**Selection among point defects in crystals that contain selenium by change in volume per atom**

Which of 14 point defects in crystals that contain selenium has a change in volume per atom of −0.9 %, within 0.1 %, is determined by calculating the change in volume per atom of one candidate at a time with PBE+D3(BJ) in GPAW. The candidates and their distance to the site's neighbours, known from earlier calculations, are as follows.

| candidate | crystal structure | defect | mean distance to neighbours (Å) |
|---|---|---|---|
| HfPt2Te5Se | P3m1 | Bi-doped, cell of 36 atoms | 2.78 |
| W3MoSe3S5 | Cm | 20% P | 2.43 |
| Al4TeSeS2 | P3m1 | I-doped, +1.5% biaxial strain in the (0001) plane, cell of 32 atoms | 2.87 |
| Ga2InSe3 | P3m1 | I-doped, cell of 36 atoms | 2.84 |
| TiPtTe2Se2 | P3m1 | 8.33% Bi | 2.74 |
| GeSn3Se8 | P-3m1 | Bi-doped, cell of 36 atoms | 2.86 |
| ZrHfSnSe6 | P3m1 | Te-doped, cell of 36 atoms | 2.87 |
| Mo2TeSe2S | P3m1 | 12.5% As | 2.52 |
| Sn2TeSeS2 | P3m1 | In-doped, cell of 24 atoms | 2.69 |
| Sn3Se5S | P3m1 | Cl-doped, cell of 36 atoms | 2.80 |
| Al4Se3S | P3m1 | 6.25% Sn | 2.64 |
| TiSn3SeS7 | P3m1 | Bi-doped, cell of 36 atoms | 2.71 |
| In2SeS | P-6m2 | 6.25% Hg | 2.70 |
| Bi4Se3 | R-3m | Sn-doped, cell of 28 atoms | 2.98 |

For point defects in crystals that contain selenium, earlier results indicate that the change in volume per atom is mostly larger where the distance to the site's neighbours is larger. This trend is used to select the next candidate.

The search begins with Bi-doped GeSn3Se8, which gives −0.3 %. With the value too high, the next choice is Bi-doped HfPt2Te5Se, whose distance to the site's neighbours of 2.78 Å is smaller. The calculation gives 0.4 %. The value for Bi-doped HfPt2Te5Se runs counter to the rule of thumb and moves away from the target. Factors other than the distance to the site's neighbours evidently contribute, and further candidates are examined. As the result lies above the target, Al4Se3S with 6.25% Sn is chosen next for its smaller distance to the site's neighbours of 2.64 Å. It yields 0.0 %. The result is too high. The next candidate therefore has a smaller distance to the site's neighbours: Mo2TeSe2S with 12.5% As, at 2.52 Å, which gives −1.0 %. With this result the target of −0.9 % is met within the tolerance, and the search among the crystals ends here.